### Search over biaxial strain in the (110) plane for the magnetocrystalline anisotropy energy of Fe (bcc)

Target: magnetocrystalline anisotropy energy of -0.0040 meV/atom for Fe (bcc), within 0.0020 meV/atom. Setting to vary: biaxial strain in the (110) plane. Calculations with PBEsol in VASP 6.6.1. The available settings are 0, +1, +2 and +3 %. Nothing in between can be run.

First run at 0 %: 0.0000 meV/atom.

The first run used the setting at one end of the range. Its value was too high. Only settings on one side are left, so +2 % is next. It gives -0.0173 meV/atom.

Results at 0 % and +2 % bracket the target. Tried +1 %. Got -0.0075 meV/atom.

There is no setting that works. 0 % gives a result on one side of -0.0040 meV/atom, +1 % on the other. Both are outside the tolerance. We keep +1 %, with -0.0075 meV/atom, as the closest. Between the two, a straight line reaches the target at about +0.5 %.